### A search over share of Ga replaced by In for a chosen mean nearest-neighbour distance of GaAlP2 (R3m)

For GaAlP2 (R3m), the question was at which share of Ga replaced by In its mean nearest-neighbour distance would equal 2.41 Å, to within 0.01 Å. Runs with PBEsol in VASP were made to answer it. The calculations were restricted to the settings 0, 33.3, 66.7 and 100 %, and no other values were accessible.

The first value obtained, at 66.7 %, was 2.38 Å. The value lay below the target, but one run did not indicate the direction of change. A second run at 33.3 % gave 2.37 Å. Reversing the direction of the last step, a run at 100 % gave 2.41 Å. This was within the tolerance, and the search ended there.